Calculations with PBEsol in the unnamed plane-wave code are made for one candidate at a time to find which of 12 films that contain hydrogen has an ionisation energy of 3.70 eV to within 0.10 eV. Starting point: band gap per candidate, from earlier calculations.

```
candidate        crystal structure                              film  band gap (eV)
Li4HN(110)                  I4_1/a                             8.5 Å            1.9
Li2HIO(001)                   Pnma                             9.7 Å            3.8
Si3SnH(100)                      –  13 Å, H-capped, H at the surface            0.8
HC2N3(110)                  Cmc2_1                            11.6 Å            3.0
Li2HCl(10-10)                 R-3m                             4.8 Å            3.5
LiH(110)                 rock salt                             4.2 Å            2.5
Cs2PtH2Br4(110)                  –             8 Å, H at the surface            2.6
LaH3(110)                    Fm-3m                            11.7 Å            0.6
RbGaSbH(11-20)                P3m1                             4.4 Å            1.3
CdHClO(11-20)               P6_3mc                             3.7 Å            3.5
CaPbH4(100)                 Pmn2_1                             9.0 Å            0.7
NaHO(010)                   P2_1/m                            15.2 Å            2.3
```

The choice of candidates follows a trend seen earlier for films that contain hydrogen. Where the band gap is larger, the ionisation energy is mostly higher as well.

The search begins with Li2HIO(001), for which the result is 5.79 eV.

This is too high, so a crystal with a smaller band gap is next: NaHO(010), with 2.3 eV. It gives 3.72 eV.

This is the crystal that was looked for, and the search ends.